The share of S replaced by Te is sought at which Ga2SeS2 (Cc) has a density of 5.2 g/cm³ within 0.1 g/cm³. Each run is a PBEsol calculation in GPAW. Settings other than 0, 25, 50, 75 and 100 % are not available.

First run: 50 %, with 4.9 g/cm³. Too low. One run gives no direction, so a second is made at 75 %: 5.2 g/cm³. This meets the target within the tolerance, and no further runs are needed.